A band gap of 1.276 eV, within 0.040 eV, is targeted for Al2SbAs (R3m) by varying the share of Sb replaced by P. All runs were made in VASP with PBEsol. Apart from 0, 33.3, 66.7 and 100 %, no settings are accessible to the runs.

A first calculation was made at 66.7 %, giving 1.114 eV.

Too low a value is obtained. To find the direction, a further run was made at 100 %, with a result of 1.249 eV.

With this, the tolerance is satisfied and the search was stopped.